Searching crystals that contain antimony for a wanted minimum optical phonon frequency

The question was which of 8 crystals that contain antimony had a minimum optical phonon frequency of 48 cm⁻¹, within 2 cm⁻¹. We calculated the minimum optical phonon frequency one candidate at a time, with rev-vdW-DF2 in CP2K.

The bulk modulus of every candidate was already known from earlier calculations. Here they are.

| candidate | bulk modulus (GPa) |
|---|---|
| InBSbN (P3m1) | 83.1 |
| RuSbAs (Pmn2_1) | 127.3 |
| BaLiSb (P-6m2) | 30.4 |
| K2Sn2SbP (P3m1) | 24.7 |
| K2Pb2SbP (P3m1) | 21.1 |
| Ag2PbSbI (P3m1) | 31.5 |
| Al3SbAs2 (Imm2) | 60.2 |
| CaYSbS (P4/mmm) | 58.7 |

For crystals that contain antimony, earlier data linked bulk modulus and minimum optical phonon frequency. A higher bulk modulus mostly came with a higher minimum optical phonon frequency. That guided which candidate we tried.

A first calculation on BaLiSb gave a minimum optical phonon frequency of 77 cm⁻¹.

Above the target. A crystal with a lower bulk modulus was needed. We took K2Pb2SbP (21.1 GPa), which gave 31 cm⁻¹.

The linear estimate gave a bulk modulus of about 24.5 GPa. K2Sn2SbP, at 24.7 GPa, was the nearest candidate left. Its result was 38 cm⁻¹.

The target window for bulk modulus was set at 24.7 GPa to 30.4 GPa. It followed from the earlier results and the rule that guided the search. No candidate left untried had a bulk modulus inside it. The nearest value was K2Sn2SbP's, 38 cm⁻¹. The search ended there.